**How the mean nearest-neighbour distance of Hf2NiCu (Amm2) responds to biaxial strain in the (010) plane**

The aim is to find the biaxial strain in the (010) plane at which the mean nearest-neighbour distance of Hf2NiCu (Amm2) reaches 2.6211 Å, within 0.0020 Å. Calculations with PBEsol in VASP answer this. The set of possible settings was limited to -0.8, 0, +0.8 and +1.6 %.

At +1.6 %, the calculation yields 2.6343 Å.

The value obtained so far is too high. Since stretching a crystal usually moves its atoms apart, the search moves to +0.8 %. This run gives 2.6225 Å. This is close enough to the target value of 2.6211 Å. The search therefore ends.